# Screening crystals that contain germanium for a target minimum direct gap

Calculations with LDA in PySCF, done for one candidate at a time, are used to find which of 9 crystals that contain germanium has a minimum direct gap of 1.2 eV, within 0.1 eV. Geometries come from an earlier relaxation with rVV10.

Known values of mean atomic mass for all candidates:

| candidate | structure | mean atomic mass (u) |
|---|---|---|
| ScGe2SbSe5 | P3m1 | 79 |
| Ge3SnTeSe3 | Pm | 88 |
| GeSnBi4S8 | C2/m | 92 |
| Ge2TeSe | Pmc2_1 | 88 |
| ScGe2SbTe5 | P3m1 | 106 |
| Ge2SeS | Pmc2_1 | 64 |
| GeSnI2Br2 | P2/m | 101 |
| GeBi3SbTe7 | P3m1 | 143 |
| GeSb2Te2Se2 | R3m | 104 |

Guiding the choice is a trend seen in earlier results for crystals that contain germanium: a higher mean atomic mass mostly goes with a smaller minimum direct gap.

First comes GeSb2Te2Se2, whose minimum direct gap comes out as 0.4 eV. This is too low, so a crystal with a lower mean atomic mass comes next: Ge2SeS, whose mean atomic mass is 64 u. It gives 1.2 eV. This is the crystal that was looked for, and the search ends here.